This entry identifies which of 10 crystals of 5 elements has a Debye temperature of 460.7 K, within 10.0 K. It calculates the Debye temperature for one candidate at a time with SevenNet-0 in SevenNet 0.13.0.

Each candidate already has a calculated mean nearest-neighbour distance from earlier work, listed here:

| candidate | structure | mean nearest-neighbour distance (Å) |
|---|---|---|
| ScAlGaInSe6 | R3 | 2.5917 |
| ScAlGa4In2O12 | P1 | 1.9062 |
| HfTiSiGeO8 | I-4m2 | 1.7630 |
| YAl4Ga4InN10 | Pm | 2.1007 |
| MgZnIn4N4F4 | F-43m | 2.0701 |
| Al2In4SbAs4P | P1 | 2.5251 |
| Li4Mg2Sn2SeS7 | P1 | 2.4436 |
| Rb2ZnSeSO6 | R-3m | 1.9374 |
| HfTiTaNbN4 | P2/m | 2.1849 |
| Ta2V2Si4AsP3 | I4mm | 2.4984 |

For crystals of 5 elements, earlier results link a larger mean nearest-neighbour distance to a lower Debye temperature in most cases. The choice of the next candidate follows this trend. The first candidate is Rb2ZnSeSO6. Its Debye temperature is 177.7 K. That is too low, so the next candidate has a smaller mean nearest-neighbour distance: HfTiSiGeO8, with a mean nearest-neighbour distance of 1.7630 Å. It gives 553.6 K. That is too high, so the next candidate has a larger mean nearest-neighbour distance: ScAlGa4In2O12, with a mean nearest-neighbour distance of 1.9062 Å. It gives 478.7 K. After three runs, the search stops with no crystal found. The results and the guiding rule give the wanted crystal a mean nearest-neighbour distance between 1.9062 Å and 1.9374 Å, yet none of the untried candidates lies there. ScAlGa4In2O12 comes closest, with 478.7 K.